### Finding the strain along [010] under uniaxial stress at which Si3Ge3SnC (Amm2) reaches a chosen transverse strain

This part asks at which strain along [010] under uniaxial stress the transverse strain of Si3Ge3SnC (Amm2) comes to 0.73 %, with a tolerance of 0.08 %. To answer this, calculations were run with PBEsol in Quantum ESPRESSO 7.5. No settings other than -2, -1, +1 and +2 % can be used in the calculations.

The first run, at -1 %, gives 0.41 %.

At this stage the value is too low. Since a crystal that is stretched in one direction usually shrinks across it, the search moved to -2 %, and the calculation there gave 0.78 %.

This result is close enough to the target of 0.73 %, and the search stops after two runs.